The aim is to find the biaxial strain in the (001) plane at which Sn (I4_1/amd) has a density of 6.94 g/cm³, within 0.02 g/cm³. Each run is a PBE calculation in VASP. A run can be set up at 0, +1.5, +3 and +4.5 %, but not at any other setting.

The first run, at +1.5 %, gives 6.81 g/cm³.

The current result is too low, and stretching a crystal usually lowers its density. The search therefore continues with 0 %, which gives 6.94 g/cm³. This is within the tolerance, and the search ends after two runs.